Finding the uniaxial strain along z that gives Pd (fcc) a chosen volume per atom

For Pd (fcc), the goal is a volume per atom of 15.02 Å³, with a tolerance of 0.03 Å³. The setting to vary is the uniaxial strain along z, and each run is a PBEsol calculation in the unnamed plane-wave code. The available runs cover -2, -1.5, -1, -0.5, 0, +0.5, +1, +2, +2.5 and +3 % and nothing in between.

Starting from 0 %, the calculation gives 14.58 Å³.

So far the result is too low, and stretching a crystal usually gives it more volume. That points the search toward +1 %, where the value becomes 14.72 Å³.

Drawing a straight line through the last two points puts the target near +3.14 %. The closest setting we can use is +3 %, and it yields 15.01 Å³.

The value meets the target of 15.02 Å³ within the tolerance. The search is complete after three runs.